Among 13 crystals of 5 elements, we search for one with a band gap of 3.324 eV, within 0.100 eV, calculating each candidate in turn with PBEsol in Quantum ESPRESSO.

From earlier calculations, the formation energy of each candidate is known. The values are as follows.

| candidate | formation energy (eV/atom) |
|---|---|
| KSrZrNbO6 (P4_2/mmc) | -2.998 |
| ZrHfCoNi3Si4 (P2) | -0.842 |
| MgZnGa2In2O8 (Pm) | -1.904 |
| K3NaTeSO8 (P3m1) | -1.632 |
| BaCaZrHfO6 (I-4) | -3.398 |
| Mg2ZrHf2TiO10 (Cm) | -3.271 |
| YScSi3N4O3 (Cmm2) | -2.142 |
| Al3Ga2InAs4P2 (P1) | -0.364 |
| LaYScAlO6 (I-4) | -3.460 |
| Cd2Cu3AgGe2Te8 (C2) | -0.102 |
| HfTiTaNbN4 (P2/m) | -1.563 |
| MgSc2Ga2CdO8 (Pm) | -2.502 |
| SrMgZrSnO6 (I-4) | -2.632 |

Earlier results for crystals of 5 elements show that those with a higher formation energy mostly have a smaller band gap. This trend guides the choice of candidates.

1. First up is KSrZrNbO6, yielding 2.327 eV.
2. That is too low, so we pick a crystal with a lower formation energy: LaYScAlO6, with -3.460 eV/atom. It gives 3.529 eV.
3. Drawing a straight line through the latest two points, we expect the target at a formation energy of about -3.381 eV/atom. BaCaZrHfO6, with -3.398 eV/atom, is the nearest choice and returns 3.930 eV.
4. The result for BaCaZrHfO6 moves away from the target, against the rule of thumb, so the formation energy is not all that counts. The search continues. To bring the value down, we try Mg2ZrHf2TiO10, with a formation energy of -3.271 eV/atom, which is higher. It returns 3.381 eV.

The result for Mg2ZrHf2TiO10, 3.381 eV, meets the target, and the search ends after four runs.